Goal: a mean nearest-neighbour distance of 1.516 Å (tolerance 0.001 Å) for VMnB2O6 (R-3), by adjusting the biaxial strain in the (0001) plane. Method: PBE in the unnamed plane-wave code. In this setup, runs are possible only at -1.6, -0.8, 0, +0.8 and +1.6 %.

I began with a run at 0 %, which gave 1.520 Å. So far the result is too high. It is known that stretching a crystal usually moves its atoms apart. On that basis I continued with −1.6 %, which gave 1.512 Å. From a straight line through the last two runs I expected the target near −0.80 %. The run at −0.8 %, the nearest setting, gave 1.516 Å. The result lies within the tolerance of the target, so no further runs are needed.